The question is which of the 8 crystals that contain aluminium reaches a maximum zone-centre phonon frequency without LO shift of 378 cm⁻¹ within 10 cm⁻¹. Each candidate gets its own calculation with RPBE in SIESTA. The table below gives the mean nearest-neighbour distance of each candidate, taken from earlier calculations.

| candidate | structure | mean nearest-neighbour distance (Å) |
|---|---|---|
| AlN | rock salt | 2.0418 |
| Ba2NbAlO6 | Fm-3m | 2.1848 |
| AlInBi2 | R3m | 2.8678 |
| Al2Ir | P4/mmm | 2.5800 |
| GaAlSb2 | P-4m2 | 2.7262 |
| Al2PN | P3m1 | 2.0515 |
| Al2CoRh | P4/mmm | 2.5570 |
| Al2Pt | antifluorite | 2.5979 |

Earlier results for crystals that contain aluminium show that a larger mean nearest-neighbour distance mostly goes with a lower maximum zone-centre phonon frequency without LO shift. This guides the choice among the candidates.

The search starts with AlInBi2. The result is 262 cm⁻¹.

This is below the target. A candidate with a smaller mean nearest-neighbour distance is needed, and Al2Ir (2.5800 Å) is chosen. It gives 360 cm⁻¹.

By a straight line through the last two results, the target lies near a mean nearest-neighbour distance of 2.5271 Å. Al2CoRh comes closest among the rest (2.5570 Å) and gives 364 cm⁻¹.

That is too low. The next candidate has a smaller mean nearest-neighbour distance. It is Ba2NbAlO6, at 2.1848 Å, and it gives 714 cm⁻¹.

After four runs, the search stops here. The wanted crystal should have a mean nearest-neighbour distance from 2.1848 Å to 2.5570 Å. This follows from the results so far and the search rule. No remaining candidate lies in that window. The closest result was for Al2CoRh, with 364 cm⁻¹.